Screening crystals that contain calcium for a wanted Young's modulus

We look among 11 crystals that contain calcium for a Young's modulus of 97.9 GPa within 7.0 GPa, calculating one candidate after another with r2SCAN in the unnamed code. Earlier calculations give the mean nearest-neighbour distance of each candidate:

```
candidate   structure  mean nearest-neighbour distance (Å)
BaCaW2O8          I-4                                1.922
Ca6SiSnN2       Fm-3m                                2.618
BaCa3Cl4F4       I4mm                                2.590
Ca2AlRuO6       Fm-3m                                2.034
Ca2GaAgSe4      I-42m                                2.562
Ca3GeS           Imma                                2.774
Ca2MgHg3O6       C2/m                                2.047
Ca3TaO4         Pm-3m                                2.324
CaB6            Pm-3m                                1.867
Ca6AuSiN2       Fm-3m                                2.597
CaCuO2         P4/mmm                                2.059
```

For crystals that contain calcium, earlier results link a larger mean nearest-neighbour distance mostly to a lower Young's modulus. The next candidate is picked accordingly. Ca2AlRuO6 comes first and yields 277.4 GPa. To come down, the search turns to a larger mean nearest-neighbour distance: Ca3GeS (mean nearest-neighbour distance 2.774 Å) yields 47.3 GPa. The last two results, joined by a straight line, point to a mean nearest-neighbour distance near 2.611 Å. Ca6SiSnN2, at 2.618 Å, comes nearest and gives 97.6 GPa. The result meets 97.9 GPa within the tolerance, and this crystal is the one looked for.